**Adjusting pressure to reach a specified minimum direct gap in Li2Nb4O11 (C2/m)**

The aim is to find the pressure at which Li2Nb4O11 (C2/m) has a minimum direct gap of 3.99 eV, within 0.01 eV. Each run is an HSE06 calculation in the unnamed plane-wave code. All calculations start from structures previously relaxed with PBE+D3(BJ). Only the settings 0, 3, 6, 9 and 12 GPa are available for runs.

Starting at 0 GPa gives 4.15 eV. Because the first run sat at the edge of the range and its value was too high, the search can only move in one direction. 6 GPa is next and yields 4.08 eV. The last two results, joined by a straight line, reach the target at about 13.7 GPa. At 12 GPa, the nearest available setting, the result is 3.99 eV. That meets the target of 3.99 eV. Search complete.